# Finding the biaxial strain in the (001) plane at which LiAlO2 (P4_12_12) reaches a target minimum direct gap

Calculations with PBE in SIESTA were used to determine the biaxial strain in the (001) plane at which LiAlO2 (P4_12_12) attains a minimum direct gap of 4.58 eV, within 0.01 eV. Only the settings -1.6, -0.8, 0, +0.8 and +1.6 % are accessible in the present set of runs.

The first run, at 0 %, gives 4.48 eV.

Being too low, the result alone does not indicate the way to go, so we tried +1.6 % next and obtained 4.37 eV.

At -1.6 %, the setting closest to the linear estimate of -1.45 %, the result is 4.58 eV.

This lies within the tolerance, and the search for 4.58 eV ended after three runs.